**Looking through crystals of space group R3 that contain nitrogen for the right shear modulus**

Goal: find a crystal among 9 crystals of space group R3 that contain nitrogen with a shear modulus of 94.11 GPa ± 3.00 GPa. Each candidate gets its own SevenNet-l3i5 run in SevenNet 0.13.0.

For each candidate, the mean nearest-neighbour distance from earlier calculations is as follows.

```json
[
  {"candidate": "Zr3Si3N8", "mean nearest-neighbour distance (Å)": 1.8248},
  {"candidate": "ScIn5N6", "mean nearest-neighbour distance (Å)": 2.1584},
  {"candidate": "ScAl5N6", "mean nearest-neighbour distance (Å)": 1.9135},
  {"candidate": "Si3Ge3N8", "mean nearest-neighbour distance (Å)": 1.7752},
  {"candidate": "Si3Pb3N8", "mean nearest-neighbour distance (Å)": 1.8505},
  {"candidate": "Al5GaN6", "mean nearest-neighbour distance (Å)": 1.9055},
  {"candidate": "Sc2AlN3", "mean nearest-neighbour distance (Å)": 1.9863},
  {"candidate": "GaIn5N6", "mean nearest-neighbour distance (Å)": 2.0915},
  {"candidate": "Hf3Si3N8", "mean nearest-neighbour distance (Å)": 1.8152}
]
```

Earlier results for crystals of space group R3 that contain nitrogen show that those with a larger mean nearest-neighbour distance mostly have a lower shear modulus. That guides which candidate to try.

1. Candidate 1 is Al5GaN6, with a shear modulus of 111.21 GPa.
2. That's too high, so next is a crystal with a larger mean nearest-neighbour distance: Sc2AlN3, at 1.9863 Å. It gives 60.89 GPa.
3. A straight line through the last two results puts the target at a mean nearest-neighbour distance of about 1.9330 Å. Among the remaining candidates, ScAl5N6 comes nearest, at 1.9135 Å. It gives 93.04 GPa.

That is the one. Finished after three runs.